Suppose we want the density of WMoSeS3 (P3m1) to be 7.314 g/cm³, within 0.040 g/cm³. At which biaxial strain in the (0001) plane does this happen? We find out through calculations with GFN1-xTB, run in tblite. Only -3, -1.5, 0, +1.5 and +3 % are available as settings for the runs, and any answer must be chosen from among them.

Our first calculation, at +3 %, yields 6.757 g/cm³. Since the result so far is too low and since stretching a crystal usually lowers its density, the sensible next step is +1.5 %. Running it gives 6.927 g/cm³. Using a straight line through the last two points, we estimate that the target lies at about -1.9 %. The run at -1.5 %, the nearest available setting, yields 7.287 g/cm³. That result is close enough to the target, 7.314 g/cm³, and the search ends after three runs.